This entry finds the thickness of a film with (100) faces at which the electron affinity of Li3PSe2S2 (P-42_1m) reaches 4.07 eV, within 0.03 eV. Calculations with PBE in GPAW supply each value. Only the settings 6.2, 9.2, 12.3 and 15.4 Å are available for this search.

A first run at 6.2 Å returns 3.45 eV.

The opening run takes the outermost setting and falls short of the target. No setting lies further out, so the next candidate is 12.3 Å. It gives 3.98 eV.

The last step moved the right way but not far enough, so the next run goes further, to 15.4 Å. It gives 4.06 eV.

This result is close enough to 4.07 eV, and the search ends after three runs.